## Cu (hcp): determination of the pressure required for a specified maximum zone-centre phonon frequency without LO shift

We require the pressure that brings the maximum zone-centre phonon frequency without LO shift of Cu (hcp) to 278.3 cm⁻¹ (tolerance 2.0 cm⁻¹). Runs were made with UPET at the PET-OMAD-S level. The settings that can be calculated are 0, 3, 6 and 9 GPa. Values in between cannot be run.

A first calculation at 0 GPa yields 255.4 cm⁻¹.

Starting from an extreme setting produced a value that is too low, so every remaining candidate lies on the opposite side. Running 6 GPa next yields 277.9 cm⁻¹.

That is close enough to the target, and the search stops at this point.